## Transverse speed of sound across crystals of four elements: locating a match

Here 11 crystals of four elements are searched for a transverse speed of sound of 3.37 km/s, within 0.10 km/s. optB88-vdW runs in SIESTA take them one after another.

For each candidate, earlier calculations have already given the mean nearest-neighbour distance:

```json
[
  {"candidate": "Cs2AgBiBr6 (Fm-3m)", "mean nearest-neighbour distance (Å)": 3.07},
  {"candidate": "NbAlPb2O6 (Fm-3m)", "mean nearest-neighbour distance (Å)": 2.12},
  {"candidate": "GaInSbP (R3m)", "mean nearest-neighbour distance (Å)": 2.53},
  {"candidate": "Mg4SiSnO8 (F-43m)", "mean nearest-neighbour distance (Å)": 1.90},
  {"candidate": "Cd3HgSeS3 (P3m1)", "mean nearest-neighbour distance (Å)": 2.59},
  {"candidate": "VCu3SeS3 (R3m)", "mean nearest-neighbour distance (Å)": 2.28},
  {"candidate": "Li2PbAsN (P4/mmm)", "mean nearest-neighbour distance (Å)": 2.34},
  {"candidate": "Sc2AsPO8 (I-4m2)", "mean nearest-neighbour distance (Å)": 1.73},
  {"candidate": "Cs2InAgBr6 (Fm-3m)", "mean nearest-neighbour distance (Å)": 2.99},
  {"candidate": "GaBAsP (R3m)", "mean nearest-neighbour distance (Å)": 2.13},
  {"candidate": "Ba2TiPbO6 (Fm-3m)", "mean nearest-neighbour distance (Å)": 2.20}
]
```

Earlier results for crystals of four elements show that a larger mean nearest-neighbour distance mostly goes with a lower transverse speed of sound. This guides the choice.

To begin, Mg4SiSnO8 was calculated. It gives 4.43 km/s. Above target, so VCu3SeS3 is chosen for its larger mean nearest-neighbour distance of 2.28 Å. It yields 2.36 km/s. Linear estimate from the last two results: a mean nearest-neighbour distance near 2.09 Å. Of the remaining candidates, NbAlPb2O6, at 2.12 Å, comes nearest. Result: 3.28 km/s. With this result, the crystal sought is identified.